For AgPN2 (I-42d), we look for the pressure at which the density comes to 6.51 g/cm³, allowing 0.02 g/cm³ either way. We use r2SCAN in the unnamed code for each calculation. We can only run the calculations at the following settings: 0, 4, 8, 12 and 16 GPa. Values in between are not available.

Our first run is at 0 GPa. It gives 6.28 g/cm³.
Our result is too low, so we need to move the setting. We know that pressure raises the density. That points us to 4 GPa, which gives 6.40 g/cm³.
A linear estimate based on the last two runs points to about 7.7 GPa. At 8 GPa, the nearest available setting, the result is 6.52 g/cm³.
That is close enough to the target of 6.51 g/cm³, so the search stops here after three runs.